At which strain along [100] under uniaxial stress does the density of CsLaNb2O7 (P4/mmm) come to 5.455 g/cm³, to within 0.005 g/cm³? Calculations with PET-MAD-S 1.6 in UPET 0.3.1 are used to answer this. Calculations are available only at the following settings: -2, -1, 0, +1 and +2 %.

The first run, at -2 %, gives 5.542 g/cm³.

So far the result is too high. It is known that stretching a crystal usually lowers its density. The search therefore moves to -1 %, which yields 5.518 g/cm³.

The straight line defined by the last two runs meets the target at approximately +1.6 %. The next run is therefore made at +2 %, the nearest available setting, giving 5.441 g/cm³.

A linear estimate based on the last two results places the target near +1.5 %. The closest setting that can be used is +1 %, and it yields 5.467 g/cm³.

The search ends without a setting that satisfies the tolerance. The results for +1 % and +2 %, which are adjacent among the available settings, bracket the target of 5.455 g/cm³, yet both fall outside the tolerance. The nearest result is 5.467 g/cm³, at +1 %. A straight line between the two points meets the target at approximately +1.5 %.